Selecting from sheets that contain antimony by minimum direct gap

The task is to find, among 12 sheets that contain antimony, a crystal with a minimum direct gap of 2.134 eV, within 0.070 eV. Each candidate is calculated in turn with rev-vdW-DF2 in VASP. The table below lists the mean nearest-neighbour distance for every candidate, taken from earlier calculations.

| candidate | form | mean nearest-neighbour distance (Å) |
|---|---|---|
| ScSbSe3 | single layer | 2.73 |
| Ge3Sb2O9 | 2 layers | 1.79 |
| BiSb3Te5Se | single layer | 2.97 |
| LiSbO2 | 2 layers | 1.99 |
| SnBiSbSe4 | single layer | 2.90 |
| Sb4Te3Se3 | 2 layers | 2.91 |
| ScGe2SbSe5 | single layer | 2.76 |
| ScSnSbTe4 | single layer | 3.00 |
| InSnSbTe4 | single layer | 3.04 |
| GaSb3Te2SeS3 | single layer | 2.67 |
| ScGe2SbS5 | single layer | 2.64 |
| Sn2BiSb3Te8 | 2 layers | 3.07 |

Earlier results give us a hint for sheets that contain antimony. Those whose mean nearest-neighbour distance is larger mostly have a minimum direct gap that is smaller, so we pick candidates with that in mind.

For ScGe2SbS5, the first candidate, we obtain 0.892 eV.

The value falls short, so we look for a smaller mean nearest-neighbour distance. LiSbO2 has 1.99 Å and gives 2.144 eV.

That lies close enough to 2.134 eV, so this is the crystal the search was meant to find.